Which of 10 single layers has an ionisation energy of 5.59 eV, to within 0.10 eV? Candidates are calculated one after another with HSE06 in the unnamed plane-wave code. All structures used here were previously relaxed with r2SCAN+rVV10.

The band gap of each candidate is known from earlier calculations and is listed below.

| candidate | band gap (eV) |
|---|---|
| PbO | 3.3 |
| MnSb2F12 | 4.6 |
| ZnMoO4 | 4.5 |
| SnTe | 1.1 |
| ScInTe3 | 1.3 |
| WMoTe4 | 1.5 |
| PdN2O6 | 3.7 |
| CoMoTeO6 | 3.4 |
| Ag2WSe4 | 1.9 |
| Sn3Se3S | 0.8 |

Among single layers, earlier results indicate that a larger band gap mostly goes with a higher ionisation energy. The choice of candidates follows this trend. For the first candidate, ZnMoO4, the calculation yields 8.79 eV. That is too high, so the next candidate has a smaller band gap: Ag2WSe4, at 1.9 eV. It gives 5.59 eV. This crystal therefore meets the target of 5.59 eV within the tolerance and is the one sought.